We look for the pressure at which Rh (fcc) has a Drude plasma energy of 10.44 eV. A difference of 0.01 eV is allowed. The runs use PBEsol in Quantum ESPRESSO. The available settings are 0, 2, 4, 6 and 8 GPa. Runs at any other setting are not possible.

The first setting is 0 GPa. It gives 10.18 eV. The first setting lies at the end of the range. Its value is too low. So the search continues on the one side that is left, with 2 GPa. This gives 10.25 eV.

A linear estimate puts the target at about 7.4 GPa. We choose the nearest setting, 8 GPa. The run gives 10.43 eV. This meets the target. The search is over after three runs.